Among 16 crystals of four elements, we search for one with a density of 10.42 g/cm³ within 0.30 g/cm³. Candidates are computed one by one using MACE-MPA-0 in MACE. The table below lists the known mean atomic mass of every candidate.

\begin{tabular}{lrr}
\hline
candidate & structure & mean atomic mass (u) \\
\hline
SnPb3TeS3 & P4/mmm & 120.51 \\
GaBSbAs & P3m1 & 69.30 \\
NiCuAuSn & Pmn2\_1 & 109.48 \\
BaHf2PbO6 & Amm2 & 79.75 \\
Zr2NbW3N6 & P3m1 & 75.91 \\
SrZnSO & Cmcm & 50.26 \\
SnPb2Se2S & I4mm & 120.52 \\
CaHf2PbO6 & R3m & 70.03 \\
Ti2CoPdSi4 & Pm & 46.68 \\
RbYTeO & Pmm2 & 79.49 \\
YRe2SiB & Cmcm & 100.04 \\
Cd3Pb3SeS5 & P3m1 & 99.84 \\
Mg3HgSe2S2 & Amm2 & 61.95 \\
YSc2In2N5 & R-3m & 47.85 \\
Ca4Zr3HfS12 & Pm & 49.86 \\
Sc2Ni3Ru3C2 & P-4m2 & 59.32 \\
\hline
\end{tabular}

Among crystals of four elements, a higher mean atomic mass has mostly gone with a higher density in earlier results. The choice of candidates follows this trend.

For CaHf2PbO6, the first candidate, the calculated density is 8.07 g/cm³.

A higher mean atomic mass is needed, and YRe2SiB (100.04 u) is calculated next, returning 10.23 g/cm³.

This identifies the crystal sought, which concludes the search.